The aim is to find the pressure at which Si4Ge3Sn4C5 (P3m1) reaches a volume per atom of 16.1 Å³, to within 0.1 Å³. We use LDA calculations, run in CP2K. The workflow supports runs at 0, 1.5, 3 and 6 GPa and at no other settings.

At 0 GPa, the first run gives 16.4 Å³.

With the value too high at this point, the physics helps: pressure lowers the volume per atom. Following that, the next setting is 1.5 GPa, which gave 16.1 Å³.

That is within the tolerance, so the search stops here.